The target was a volume per atom of 28.91 Å³ for Sn2SeS3 (C2), within 0.20 Å³, reached by varying the share of Sn replaced by Ge. The calculations used r2SCAN in the unnamed plane-wave code. Runs were possible only at 0, 25, 50, 75 and 100 %.

The first run, at 100 %, gave 25.27 Å³. An initial value below the target, obtained at the limit of the range, left settings on only one side to try. Next was 50 %: 27.55 Å³. A straight line through the last two runs reached the target at about 20 %. The nearest available setting, 25 %, gave 28.79 Å³. The tolerance was met at this point, and the search for 28.91 Å³ was complete.